For CoSi2 (fluorite), I look for the strain along [111] under uniaxial stress at which the mean nearest-neighbour distance comes to 2.301 Å, within 0.002 Å, using PBEsol in VASP. I can run the calculations at -3, -2, -1 and 0 % and at no other settings.

Starting at -2 %, I get a value of 2.277 Å. So far the value comes out too low. I choose -1 % next because stretching a crystal usually moves its atoms apart, and it gives 2.288 Å. Going by a straight line through the last two points, the target lies at about +0.2 %. So I take 0 %, the nearest setting, which gives 2.301 Å. That result is close enough to 2.301 Å, and the search ends after three runs.